Searching crystals of space group P3m1 for a target maximum zone-centre phonon frequency without LO shift

In this example we had 11 crystals of space group P3m1 and wanted to find one with a maximum zone-centre phonon frequency without LO shift of 285 cm⁻¹, within 20 cm⁻¹. We calculated the maximum zone-centre phonon frequency without LO shift with MACE-MPA-0 in MACE 0.3.16, one candidate at a time.

For each candidate, the volume per atom was available from earlier calculations, and we gathered these values into the table below.

| candidate | volume per atom (Å³) |
|---|---|
| SiSn3Pb2 | 35.0 |
| HfWCN | 11.2 |
| Al2GaB3Sb6 | 23.7 |
| TaWMoC3 | 10.7 |
| AlGa2As3 | 23.5 |
| CdGeN2 | 14.0 |
| Al5InPN5 | 12.8 |
| TaVMoC3 | 10.3 |
| TaGeSnC | 18.6 |
| Al3Sb3As4N2 | 23.0 |
| Zn2CdSnO4 | 14.8 |

Among crystals of space group P3m1, a larger volume per atom had mostly gone together with a lower maximum zone-centre phonon frequency without LO shift in earlier results. This pattern helped us decide which candidate to try.

1. We started with Zn2CdSnO4. Its maximum zone-centre phonon frequency without LO shift was 512 cm⁻¹.
2. We were above the target. Following the rule of thumb, we tried Al2GaB3Sb6, whose volume per atom of 23.7 Å³ is larger. The result was 472 cm⁻¹.
3. Too high. We moved to a crystal with a larger volume per atom and chose SiSn3Pb2, at 35.0 Å³. Its result was 279 cm⁻¹.

That was close enough, and we had found the crystal we were after.